To find which of 10 crystals of space group C2/m reaches a density of 11.306 g/cm³ within 0.300 g/cm³, the candidates are calculated one after another with VASP 6.6.1 at the PBEsol level.

For all candidates the mean atomic mass is available in advance, as the following table shows.

```
candidate      mean atomic mass (u)
Mg2SiGeO6                     24.53
La5PN4                        78.16
ZnPb4Te5                     153.22
Pt6WMo2                      171.80
Sc2InN3                       41.13
KCuO2                         33.66
Mg5ZnO6                       23.57
InAu7O4                      129.80
ZrHf2C2N                      81.04
Y2Sc4Al3InN10                 34.67
```

Earlier results for crystals of space group C2/m show that those with a higher mean atomic mass mostly have a higher density, and this trend guided the choice of candidates. Beginning with Mg5ZnO6, one obtains a density of 4.165 g/cm³. As the result falls short of the target, the search turns to a crystal with a higher mean atomic mass, namely InAu7O4 (129.80 u), and obtains 11.968 g/cm³. Too high a result leads next to ZrHf2C2N, whose mean atomic mass of 81.04 u is lower, and the calculation gives 11.124 g/cm³. This value matches the target of 11.306 g/cm³ within the tolerance, so this crystal is the one sought.